We seek, among 9 crystals that contain oxygen, a crystal with a volume per atom of 24.23 Å³ to within 0.60 Å³. Each candidate is calculated in turn with PBE, using the unnamed plane-wave code. Each candidate's mean atomic mass is known beforehand, as the following table shows.

| candidate | mean atomic mass (u) |
|---|---|
| La2Ta2O (P4/nmm) | 131.14 |
| Y3BO4 (Pm-3m) | 42.69 |
| Be3CdO4 (P-4m2) | 25.43 |
| K2TaO3 (P-4m2) | 51.19 |
| HfSi3O8 (P3m1) | 32.56 |
| Sr4Ta2O (P4mm) | 104.05 |
| Ga3O4 (R-3m) | 39.02 |
| AlO2 (P4_2/nnm) | 19.66 |
| Al2SiO (P4/mmm) | 24.51 |

Earlier results for crystals that contain oxygen show that those with a higher mean atomic mass mostly have a larger volume per atom as well, and this guides the choice among the candidates.

1. The first candidate is Ga3O4, whose volume per atom comes out as 12.92 Å³.
2. This is too low, so a crystal with a higher mean atomic mass comes next: Sr4Ta2O, whose mean atomic mass is 104.05 u. It gives 32.25 Å³.
3. The value is above the target, and the next candidate is therefore K2TaO3, whose mean atomic mass of 51.19 u is lower. Its result is 24.32 Å³.

With this value inside the tolerance, the crystal in question has been found.